**Finding the biaxial strain in the (010) plane that gives PtIrSiGe (Pm) a chosen mean nearest-neighbour distance**

The task here is to find the biaxial strain in the (010) plane that brings the mean nearest-neighbour distance of PtIrSiGe (Pm) to 2.4454 Å, with a tolerance of 0.0005 Å. The answer comes from calculations with rev-vdW-DF2 using CP2K. Calculations are available only at the following settings: -1.5, -0.75, 0, +0.75 and +1.5 %.

The first run, at 0 %, gives 2.4510 Å.

The value so far is too high. Since stretching a crystal usually moves its atoms apart, the next setting should lie on the side this indicates, so we try −1.5 %. It gives 2.4455 Å. This lies close enough to the target, and we stop here.